At what strain along [100] under uniaxial stress does the band gap of La2MgTiO6 (P2_1/c) come to 4.024 eV, within 0.007 eV? Calculations with mBJ in VASP answer this. The structures used here come from an earlier relaxation with PBE. The available settings are limited to 0, +1, +2 and +3 %.

The first run, at +3 %, gives 3.883 eV. The first run already used a setting at one end of the range, and its result came out too low. That leaves only the settings on one side, so the next run uses +2 %, which gives 3.932 eV. The last two runs, joined by a straight line, put the target at roughly +0.1 %. At 0 %, the closest setting to that, the result is 4.026 eV. The result falls within the tolerance, so the search is finished after three runs.